Screening crystals that contain scandium by density

Among 14 crystals that contain scandium, the target is a density of 5.34 g/cm³ to within 0.10 g/cm³. Calculations use PET-OMAD-S in UPET and treat one candidate at a time.

The mean atomic mass of each candidate, known beforehand, is listed here.

\begin{tabular}{lr}
\hline
candidate & mean atomic mass (u) \\
\hline
LaScAs2 (P4/mmm) & 83.43 \\
Sc4S3N (Pm-3m) & 36.25 \\
YScAlN3 (P2/m) & 33.81 \\
Sc2ZrAs2Se2 (Pmmm) & 69.85 \\
Sc2Ta2GaAs (F222) & 99.41 \\
Sc2AlInN4 (C2/m) & 35.97 \\
La3Sc (Imm2) & 115.42 \\
Y2Sc2GaN5 (R3m) & 40.75 \\
La2Sc3N5 (Immm) & 48.27 \\
ScAl2InN4 (Pm) & 33.72 \\
YScGaN3 (Imm2) & 40.93 \\
ScAlN2 (Pmmn) & 24.99 \\
Sc2BN3 (P6\_3mc) & 23.79 \\
Sc4InN5 (R-3m) & 36.47 \\
\hline
\end{tabular}

Within crystals that contain scandium, earlier results link a higher mean atomic mass to a higher density in most cases. Candidates are chosen with this in mind.

We start with Sc2BN3: 3.41 g/cm³.

That is too low, so a crystal with a higher mean atomic mass comes next: Sc2ZrAs2Se2, with a mean atomic mass of 69.85 u. It gives 5.31 g/cm³.

This crystal meets the target of 5.34 g/cm³, and the search stops here.